Among 15 crystals that contain oxygen, I looked for a refractive index at 589 nm of 2.971 to within 0.070, calculating one candidate at a time with PBEsol in GPAW 26.7.0.

Here is the band gap of each candidate, as found in earlier calculations.

```
candidate         structure  band gap (eV)
LaLuO3                 Pnma            4.2
BaPdPb2O4            I4/mmm            0.0
Co2CuPtO4              P2/m            0.0
Bi2TeO6                Cmce            1.3
SrSnO3                 Imma            1.9
GeSnO4                  I-4            2.8
MgSiO3                 Cmcm            4.9
SrTiO3     cubic perovskite            1.9
HfGeO3     cubic perovskite            1.4
K2TaNbO6                R3m            2.1
CaNbVO6                  Cm            2.6
PdPb3O4              I4/mmm            0.0
BaSrAs2O6                Cm            0.9
KTaO3      cubic perovskite            2.1
Y2TaNbO8                 P2            3.5
```

Earlier results for crystals that contain oxygen show that those with a larger band gap mostly have a lower refractive index at 589 nm, and I used this to guide my choice. The search opens with SrTiO3, whose refractive index at 589 nm turns out to be 2.750. The result is below the target, so I picked Bi2TeO6, whose band gap is smaller at 1.3 eV. It gives 2.840. The value is too low, so the next candidate has a smaller band gap: BaSrAs2O6, at 0.9 eV, giving 2.970. That meets the target of 2.971, so this crystal is the one.